For Si4Ge5Sn (I-4m2), I want the biaxial strain in the (001) plane that puts the maximum zone-centre phonon frequency without LO shift at 394.80 cm⁻¹, within 1.00 cm⁻¹. The runs use PET-OMat-S in UPET 0.3.1. Runs were possible only at -3.6, -2.4, -1.2 and 0 %, so the answer is limited to these settings.

The run at −3.6 % comes first and gives 408.19 cm⁻¹.

At the extreme setting used first, the computed value is too high. The remaining settings lie on a single side, and −1.2 % is taken next. It gives 394.36 cm⁻¹.

This falls within the tolerance, so I ended the search.

Interpolating between the runs, I estimate that exactly 394.80 cm⁻¹ lies at about −1.28 %.